For BaAl2SnO6 (P4/mmm), we look for the pressure at which the density comes to 6.5 g/cm³ within 0.1 g/cm³. All runs use PET-OMat-S and are done in UPET. Runs can be done at 0, 4, 8 and 12 GPa, but not at any setting in between or beyond.

At 8 GPa, the first result is 6.3 g/cm³.

Physics helps here: pressure raises the density. As the current value is too low, we move to 12 GPa. The result is 6.5 g/cm³.

This result is close enough, so no further runs are needed.